Here the number of layers is varied until the ionisation energy of MoSe2 (P6_3/mmc) comes to 5.11 eV, allowing 0.02 eV either way. Each run is an HSE06@PBE calculation in GPAW 26.7.0. Before these calculations, the structures had been relaxed with a different method, PBE+D3(BJ). Runs can be set up at 1, 2, 3 and 5 layers, but not at any setting other than these.

I started at 1 layer, which gives 5.44 eV.
The first run used a setting at one end of the range, and its value came out too high. That leaves only the settings on one side, so the next run uses 3 layers. It gives 5.10 eV.
That is within tolerance of the target, so the search stops here.